Using Quantum ESPRESSO and PBE, the electron affinity is calculated for candidates from a set of 15 films that contain zinc, one at a time, until a value within 0.050 eV of 3.250 eV is found.

Values of band gap for all candidates are available from earlier calculations and are given in the table.

\begin{tabular}{lrrr}
\hline
candidate & crystal structure & film & band gap (eV) \\
\hline
ZnCu2PbS4(100) & I-4 & 5.5 Å & 0.7 \\
Zn2CdS3(100) & I-4m2 & 7.9 Å & 2.0 \\
MgZnCdO3(11-20) & P3m1 & 9.4 Å & 0.8 \\
Zn5Se3S2(100) & I-4m2 & 6.0 Å & 2.0 \\
Zn2NiO3(110) & – & 10 Å, Ni at the surface & 0.2 \\
Mg2ZnO3(001) & Immm & 18.1 Å & 1.5 \\
Zn2As3I(001) & C2/c & 3.9 Å & 1.1 \\
Zn3Se2O(10-10) & – & 10 Å, O at the surface & 0.9 \\
ZnAlInS4(11-20) & R3m & 4.0 Å & 1.7 \\
Zn3Cd2TeSe4(100) & Imm2 & 6.3 Å & 1.5 \\
ZnHgS2(11-20) & R3m & 4.0 Å & 1.8 \\
Zn5Se2S3(11-20) & R3m & 3.9 Å & 2.8 \\
Zn3CdO4(10-10) & – & 11 Å, Cd at the surface & 0.5 \\
Mg2ZnHgTe4(11-20) & R3m & 9.1 Å & 1.5 \\
ZnS(10-10) & P6\_3mc & 7.8 Å & 0.9 \\
\hline
\end{tabular}

Earlier results for films that contain zinc show that those with a larger band gap mostly have a smaller electron affinity. This guides the choice of candidates.

1. Run 1, Zn3CdO4(10-10): 4.610 eV.
2. Since the value exceeds the target, the search moves to a larger band gap. Zn2CdS3(100), at 2.0 eV, gives 4.001 eV.
3. To lower the result, Zn5Se2S3(11-20) is chosen, whose band gap is larger (2.8 eV). Its value is 3.274 eV.

This is the crystal that was looked for. No further candidates are examined.